We look for the pressure that brings the lattice parameter c of ReMoS6 (P4/m) to 4.5671 Å, within 0.0040 Å, using PBEsol calculations in VASP. The accessible settings are limited to 0, 2, 4, 6 and 8 GPa.

First run: 6 GPa, giving 4.5003 Å.
The result so far is too low. As pressure usually shortens the lattice parameters, the search moves to 2 GPa, which yields 4.5421 Å.
A linear estimate from the last two runs gives about -0.4 GPa. The next run uses the nearest setting, 0 GPa, and gives 4.5653 Å.
The result is close enough to 4.5671 Å, and the search is complete after three runs.